## Pressure and the density of Zn5Se2S3 (R3m)

This section determines, by PET-OMAD-S calculations in UPET, the pressure for which the density of Zn5Se2S3 (R3m) is 4.84 g/cm³, within 0.01 g/cm³. Runs are restricted to the settings 0, 1, 2 and 3 GPa.

A first calculation at 0 GPa gives a value of 4.72 g/cm³. At this stage the result was too low. It is known that pressure raises the density. Accordingly, the search moved to 2 GPa, where the calculated value was 4.85 g/cm³. With 4.85 g/cm³ at 2 GPa, the target is met after two runs. An interpolation between the runs gives about 1.85 GPa for exactly 4.84 g/cm³.